The question to be answered is which of 10 crystals that contain phosphorus has a minimum optical phonon frequency of 85.99 cm⁻¹, within 2.00 cm⁻¹. The minimum optical phonon frequency is calculated for one candidate at a time with PET-OMat-S in UPET.

For each candidate, the bulk modulus has been calculated previously. These values are collected in the table.

```json
[
  {"candidate": "Al3In2P5", "structure": "R3m", "bulk modulus (GPa)": 72},
  {"candidate": "Al3In2AsP4", "structure": "Imm2", "bulk modulus (GPa)": 70},
  {"candidate": "Hf2Sn2PI", "structure": "P4mm", "bulk modulus (GPa)": 87},
  {"candidate": "AlB3As2P2", "structure": "Cm", "bulk modulus (GPa)": 114},
  {"candidate": "In4Sb3P", "structure": "Amm2", "bulk modulus (GPa)": 41},
  {"candidate": "ScAlAsP", "structure": "Cc", "bulk modulus (GPa)": 64},
  {"candidate": "AlGa2AsP2", "structure": "P3m1", "bulk modulus (GPa)": 72},
  {"candidate": "MoP", "structure": "WC type", "bulk modulus (GPa)": 209},
  {"candidate": "GaIn4As2P3", "structure": "Imm2", "bulk modulus (GPa)": 56},
  {"candidate": "Ga3In4AsP6", "structure": "R3m", "bulk modulus (GPa)": 62}
]
```

The selection is guided by earlier results for crystals that contain phosphorus, in which a higher bulk modulus mostly accompanies a higher minimum optical phonon frequency.

The search is begun with AlGa2AsP2, for which 67.20 cm⁻¹ is obtained. The value lies below the target. A candidate with a higher bulk modulus is therefore needed, and AlB3As2P2, with 114 GPa, is calculated, giving 86.44 cm⁻¹. The search is concluded here, as this crystal gives the required value.